The goal is a strain normal to the plane of −1.193 % for Ti4V3MoN4 (Pmm2), within 0.100 %. We change the biaxial strain in the (010) plane and calculate the strain normal to the plane with PET-MAD-S 1.6, using UPET. Only the settings -3, -1.5, +1.5 and +3 % can be used for the runs.

Run 1 is at +1.5 %. We get −0.653 %. The value so far is too high. Since a crystal that is stretched in a plane usually gets thinner across it, we move to +3 %. It gives −1.245 %. The result is within the tolerance. The search is done. Between the runs, interpolation gives exactly −1.193 % at about +2.87 %.